Question: which of 12 films that contain oxygen has an ionisation energy of 2.6 eV, within 0.1 eV? We calculate the ionisation energy with PBE in Quantum ESPRESSO 7.5, one candidate at a time. Known mean nearest-neighbour distances of the candidates, from earlier calculations:

```
candidate       crystal structure                    film  mean nearest-neighbour distance (Å)
GaCuO2(11-20)            P6_3/mmc                   4.5 Å                               1.8518
TaNbO5(100)                Pmn2_1                   7.7 Å                               1.8672
SrHfO3(100)                I4/mcm                  11.6 Å                               2.1341
TiO2(010)                    Pbca                   4.6 Å                               1.8293
Mg2ZnO3(001)                 Immm                   9.1 Å                               2.0491
CsClO4(001)                 F-43m                   8.1 Å                               1.7835
ZrHfO4(100)                 I-4m2                   4.0 Å                               2.0098
Al2O3(11-20)                  R3m                  10.6 Å                               1.8211
Ga2O3(0001)                     –  9 Å, Ga at the surface                               1.8973
WO3(11-20)                 P6/mmm                  12.4 Å                               1.8203
LiAlO2(11-20)                R-3m                   5.7 Å                               1.8540
Cs2CuAgO2(010)               C2/m                   8.9 Å                               2.2272
```

Earlier results for films that contain oxygen show that those with a larger mean nearest-neighbour distance mostly have a lower ionisation energy. That guides the choice here.

1. We start with Ga2O3(0001), which gives 6.8 eV.
2. Too high. So next a crystal with a larger mean nearest-neighbour distance: Cs2CuAgO2(010), whose mean nearest-neighbour distance is 2.2272 Å. It gives 2.6 eV.

So this is the crystal we were looking for.